The aim is to identify which of 15 crystals that contain aluminium has a lattice thermal conductivity at 300 K of 19.7 W/(m K) within 2.0 W/(m K). Candidates are calculated one after another with PET-OMat-S in UPET 0.3.1.

For each candidate, the transverse speed of sound obtained in earlier calculations is shown below.

\begin{tabular}{lr}
\hline
candidate & transverse speed of sound (km/s) \\
\hline
Al4As3P (R3m) & 3.52 \\
Al2GaP2N (Cm) & 4.21 \\
AlGa2AsP2 (Imm2) & 3.42 \\
Al2In3P5 (I-4m2) & 3.12 \\
RbAlC2O6 (R-3) & 3.37 \\
Al2InAs3 (P3m1) & 2.79 \\
Al3PN2 (Cmc2\_1) & 5.62 \\
AlGa2As2P (I-4m2) & 3.12 \\
AlIn2Cu3O6 (C2/m) & 3.03 \\
AlIn2Sb2P (I-4m2) & 2.26 \\
Al2In2BiP3 (Amm2) & 2.53 \\
AlIn2N3 (I-4m2) & 3.43 \\
Al2GaAsP2 (Cm) & 3.65 \\
Al3GaIn2Sb6 (P3m1) & 2.21 \\
MgAlInO4 (R3m) & 3.77 \\
\hline
\end{tabular}

Among crystals that contain aluminium, earlier results show that the lattice thermal conductivity at 300 K is mostly higher where the transverse speed of sound is higher. The candidates are chosen with this in mind.

The search starts with Al3PN2, which gives 58.0 W/(m K). This result is above the target, so a crystal with a lower transverse speed of sound is taken next: MgAlInO4, whose transverse speed of sound is 3.77 km/s. It gives 17.9 W/(m K). The search ends here, since this crystal reaches the target of 19.7 W/(m K) within the tolerance after two runs.